Calculations with PBEsol in GPAW were used to find the biaxial strain in the (001) plane at which Si2GeSnO8 (Imm2) attains a minimum direct gap of 2.52 eV, within 0.02 eV. The settings available for the runs are limited to -2, -1, 0, +1 and +2 %.

Initially, a value of 2.58 eV was obtained at 0 %.

The result exceeds the target. Since one run cannot indicate the direction, a further run was made at +1 %, which yielded 2.49 eV.

The search was concluded without success. Neighbouring settings 0 % and +1 % give results on either side of 2.52 eV, but outside the tolerance. A linear estimate puts the target at roughly +0.7 %, while the best available result is 2.49 eV, for +1 %.